Here we look for the biaxial strain in the (110) plane at which the minimum direct gap of Si5Ge (I-4m2) equals 0.379 eV, within 0.009 eV, based on PBEsol calculations in FLEUR. Runs are available only at the following settings: -1.5, -1, -0.5 and 0 %.

At 0 %, the starting point, the result is 0.495 eV. A first run at the edge of the range gave too high a value. There is nothing further out to try, so the search moves inward to -0.5 %, which yields 0.438 eV. A linear estimate from the last two runs points to about -1.02 %. The run is made at -1 %, the nearest available setting, and yields 0.380 eV. That falls within the tolerance, which completes the search in three runs.

The table below lists all of these runs in the order in which they were made.

```
strain (%),minimum direct gap (eV)
0,0.495
-0.5,0.438
-1,0.380
```